Picking a crystal by its surface energy from films that contain tungsten

Among 10 films that contain tungsten, which reaches a surface energy of 3.184 J/m² to within 0.090 J/m²? UPET 0.3.1 calculations with PET-OMAD-S, one candidate at a time, will tell.

For every candidate, the mean nearest-neighbour distance is already available from previous calculations and is listed below.

| candidate | crystal structure | film | mean nearest-neighbour distance (Å) |
|---|---|---|---|
| WO3(100) | P4/ncc | 10.7 Å | 1.792 |
| WSiGe(110) | I4mm | 11.5 Å | 2.565 |
| W2MoSi6(001) | Fmmm | 6.8 Å | 2.541 |
| Rh3W(0001) | P6_3/mmc | 4.4 Å | 2.501 |
| WMo4(010) | Fmmm | 4.4 Å | 2.572 |
| TiWC(11-20) | P3m1 | 4.5 Å | 2.041 |
| W3Mo(010) | P2_1/m | 4.4 Å | 2.590 |
| NbWO4(010) | Cmmm | 10.7 Å | 1.961 |
| TiRh2W(110) | P4/mmm | 5.9 Å | 2.579 |
| HfWO4(010) | Cmmm | 14.0 Å | 1.995 |

The mean nearest-neighbour distance serves as a guide here, since earlier results for films that contain tungsten show that a larger mean nearest-neighbour distance mostly comes with a higher surface energy.

The first candidate is Rh3W(0001), with a surface energy of 2.267 J/m². Since that is too low, W3Mo(010), with a larger mean nearest-neighbour distance of 2.590 Å, is next. Result: 3.230 J/m². The crystal fits the target 3.184 J/m². The search is finished.